# Effect of biaxial strain in the (0001) plane on the in-plane stress of Zn2SiSnO6 (R3)

The target is an in-plane stress of 4.958 GPa for Zn2SiSnO6 (R3), within 0.900 GPa. To find the biaxial strain in the (0001) plane that gives it, runs with PBE in the unnamed code were made. For this search, the permitted settings are -2.4, -1.2, +1.2 and +2.4 % and no others.

Starting at +2.4 %, the calculation yields 8.619 GPa. Because more stretching needs more tensile stress, a value that is too high calls for a move toward +1.2 %. The run there gives 4.510 GPa.

This lies within the tolerance, and the search ends here. For exactly 4.958 GPa, interpolation between the runs suggests a setting of about +1.33 %.